This section determines the biaxial strain in the (100) plane at which the strain normal to the plane of TiCo2Ni (P4/mmm) reaches −1.9 %, within 0.2 %. The question is answered by calculations with PBEsol in VASP. The set of permitted settings comprises -1.6, -0.8, +0.8 and +1.6 % and nothing beyond these.

At −0.8 %, the first run produces a value of 0.9 %.

The result so far is too high. The relation that a crystal that is stretched in a plane usually gets thinner across it determines the side on which the search continues, and the calculation at +1.6 % yields −1.8 %.

With this result the target of −1.9 % is met within the tolerance, and the search is complete.